Search among 9 crystals that contain sulfur for an effective hole mass of 0.825 mₑ (tolerance 0.010 mₑ). Each candidate run separately, PBEsol in PySCF. Relaxation was done separately, with PBE+D3(BJ). Known values of band gap from previous calculations, per candidate:

| candidate | band gap (eV) |
|---|---|
| W3MoTe2Se4S2 (Pm) | 0.571 |
| W3MoTeSe4S3 (Pm) | 0.638 |
| PtSnS4 (P2/m) | 0.629 |
| MoS2 (P6_3/mmc) | 0.742 |
| W2Mo2SeS7 (P3m1) | 0.600 |
| W3MoTe3Se4S (Pm) | 0.592 |
| W3MoS8 (P-6m2) | 0.793 |
| PtSn2S6 (P-3m1) | 0.488 |
| W3MoSe4S4 (P3m1) | 0.700 |

Earlier results for crystals that contain sulfur show that a larger band gap mostly goes with a smaller effective hole mass. This guides the choice of candidates here. Began with PtSnS4, which gives 0.446 mₑ. To bring the result up, PtSn2S6 is calculated next, with a smaller band gap of 0.488 eV. It gives 1.576 mₑ. Linear estimate: band gap about 0.582 eV. Closest remaining candidate W3MoTe3Se4S (0.592 eV): 1.003 mₑ. Too high, so the search moves to a larger band gap. W2Mo2SeS7, with 0.600 eV, gives 0.833 mₑ. This is the crystal sought. Search closed.